# Pressure needed for a given lattice parameter c in Pd3Pt2Ge2Sn3 (P3m1)

This search varies the pressure for Pd3Pt2Ge2Sn3 (P3m1). The target is a lattice parameter c of 13.954 Å, give or take 0.010 Å. The calculations use MACE-MPA-0 in MACE. Runs are possible only at 0, 2, 4 and 6 GPa.

We start at 0 GPa. The result is 14.127 Å. The value so far is too high. We know that pressure usually shortens the lattice parameters. This points to 4 GPa as the next setting. It gives 13.949 Å. The result lies within the tolerance. No further runs are needed. By interpolation, the value would be exactly 13.954 Å at about 3.89 GPa.